The aim is to find, among 10 crystals of 5 elements, a crystal with a minimum direct gap of 2.67 eV within 0.10 eV. Candidates are calculated one after another with PBE in VASP. Below, the mean nearest-neighbour distance of each candidate is given as found in earlier calculations.

| candidate | mean nearest-neighbour distance (Å) |
|---|---|
| BaSrZrSnO6 (F-43m) | 2.2574 |
| YSc2AlIn2N6 (Cm) | 2.0610 |
| SrZrTiPbO6 (Pm) | 2.0618 |
| Sr2Bi2BrClO4 (Amm2) | 2.5102 |
| Mg4Zr2SiSnN8 (P1) | 1.9826 |
| KBe2BCl2O3 (R32) | 1.7919 |
| Mg2Zn2TeSeS2 (P1) | 2.4527 |
| Zn3PbTeSe2S (Pm) | 2.5209 |
| NaLaHfTiO6 (F-43m) | 2.1369 |
| NaLiTaNbSe6 (R3) | 2.5202 |

The choice here is guided by earlier results for crystals of 5 elements: a larger mean nearest-neighbour distance mostly comes with a smaller minimum direct gap. First in line is YSc2AlIn2N6, with a calculated value of 1.84 eV. The result lies below the target. The next candidate therefore has a smaller mean nearest-neighbour distance: Mg4Zr2SiSnN8, at 1.9826 Å, which gives 2.64 eV. This crystal meets the target within the tolerance, which ends the search after two runs.